Using VASP with PBEsol, candidates among 10 crystals of three elements are calculated one by one until one has a mean nearest-neighbour distance of 2.34 Å, within 0.02 Å. Candidates with their known mean atomic mass:

| candidate | mean atomic mass (u) |
|---|---|
| WTeO6 (P6/mmm) | 50.9 |
| CaTl2Sn (P4/mmm) | 141.9 |
| CaMn2Sb2 (P-3m1) | 78.7 |
| TiAl8Pt3 (C222) | 70.7 |
| Zn3Cd5S8 (Cm) | 63.4 |
| ZnHg4Se5 (R3m) | 126.3 |
| YSc2N3 (C2/c) | 36.8 |
| V2GeO (Cmmm) | 47.6 |
| Zn2SeS (Pm) | 60.4 |
| HfNi2Si2 (I4/mmm) | 70.4 |

For crystals of three elements, earlier results link a higher mean atomic mass with a larger mean nearest-neighbour distance in most cases. Candidates are picked with this in mind.

1. First candidate: ZnHg4Se5, with a mean nearest-neighbour distance of 2.59 Å.
2. The result is above target. Next comes CaMn2Sb2, whose mean atomic mass is lower at 78.7 u, and it gives 2.71 Å.
3. CaMn2Sb2 does not fit the trend and moves the value away from the target. The mean atomic mass cannot be the whole story. Since the value is too high, a crystal with a lower mean atomic mass is chosen next. This is V2GeO, with 47.6 u, and it gives 2.12 Å.
4. A straight line through the last two results puts the target at a mean atomic mass of about 59.2 u. Nearest among those left is Zn2SeS (60.4 u), which gives 2.35 Å.

It meets the target of 2.34 Å. This is the crystal sought.